## Matching the volume per atom of Ga2In2Te3Se (Fmm2) to a goal through the biaxial strain in the (001) plane

We want to find the biaxial strain in the (001) plane at which Ga2In2Te3Se (Fmm2) has a volume per atom of 25.07 Å³, give or take 0.04 Å³. To find it, we run PET-OMAD-S+D3(BJ) calculations in UPET. The available settings are limited to -2.25, -1.5, -0.75 and 0 %.

The first run, at 0 %, gives 25.59 Å³.

Our current value is too high, and stretching a crystal usually gives it more volume. The search therefore moves to -1.5 %, which gives 25.09 Å³.

The result falls within the tolerance, so the search is finished after two runs.